# The transverse speed of sound of crystals of space group P4/mmm that contain oxygen: a targeted search

This page records a search among 12 crystals of space group P4/mmm that contain oxygen for a transverse speed of sound of 2.171 km/s (tolerance 0.100 km/s). Each candidate was calculated individually with PBEsol as implemented in the unnamed code.

The known mean atomic masses of the candidates are as follows.

```json
[
  {"candidate": "BaNaZr2O6", "mean atomic mass (u)": 44},
  {"candidate": "Mg2ZnCdO4", "mean atomic mass (u)": 36},
  {"candidate": "CaFeO2", "mean atomic mass (u)": 32},
  {"candidate": "LaYAl2O6", "mean atomic mass (u)": 38},
  {"candidate": "Ba6SiGeO2", "mean atomic mass (u)": 96},
  {"candidate": "KSrTi2O6", "mean atomic mass (u)": 32},
  {"candidate": "Ca6SiGeO2", "mean atomic mass (u)": 37},
  {"candidate": "Ca3ZnO4", "mean atomic mass (u)": 31},
  {"candidate": "ZnCdSn2O4", "mean atomic mass (u)": 60},
  {"candidate": "K2TaSbO6", "mean atomic mass (u)": 48},
  {"candidate": "Sr6SiGeO2", "mean atomic mass (u)": 66},
  {"candidate": "Sr2HfNbO6", "mean atomic mass (u)": 54}
]
```

The selection is guided by earlier results for crystals of space group P4/mmm that contain oxygen: in these, a higher mean atomic mass mostly goes with a lower transverse speed of sound. For Mg2ZnCdO4, the first candidate, the calculated transverse speed of sound is 3.737 km/s. As the result exceeds the target, the search moves to a higher mean atomic mass. The next candidate, Sr6SiGeO2 (66 u), yields 3.042 km/s. The value lies above the target. Ba6SiGeO2, whose mean atomic mass is higher at 96 u, is therefore calculated next and gives 2.256 km/s. The result falls within the tolerance, so this crystal is the one that was looked for, and the search ends after three runs.